Adjustment of the mean nearest-neighbour distance of AlGa4P5 (R3m) by shear strain between [11-20] and [1-100]

This entry records the search for the shear strain between [11-20] and [1-100] at which the mean nearest-neighbour distance of AlGa4P5 (R3m) reaches 2.3403 Å, within 0.0010 Å. Each run is a PBEsol calculation performed in VASP 6.6.1. Calculations are available only at the following settings: 0, +2.25, +4.5 and +6.75 %.

The first run, at 0 %, gives 2.3553 Å.

At the extreme setting used first, the value was too high. This leaves only the settings on one side to be tried. The run at +4.5 % gives 2.3404 Å. With this result inside the tolerance, the search is complete after two runs.